Finding the strain along [0001] under uniaxial stress that gives WMoN2 (P-3m1) a chosen density

Using SIESTA with optB88-vdW, runs at several values of the strain along [0001] under uniaxial stress are made until the density of WMoN2 (P-3m1) is within 0.01 g/cm³ of 12.47 g/cm³. Runs are available only at the following settings: -1, -0.5, 0, +0.5 and +1 %.

Starting at +1 %, the calculation gives 12.41 g/cm³. So far the result is too low. It is known that stretching a crystal usually lowers its density, which points the search toward +0.5 %. That run gives 12.44 g/cm³. The last two runs, joined by a straight line, give an estimate of about 0.00 %. The next run therefore goes to 0 %, the nearest available setting, giving 12.46 g/cm³. That falls within the tolerance, which completes the search in three runs.

All runs from this section are collected below, in the order in which they were made.

```
strain (%)  density (g/cm³)
1                     12.41
0.5                   12.44
0                     12.46
```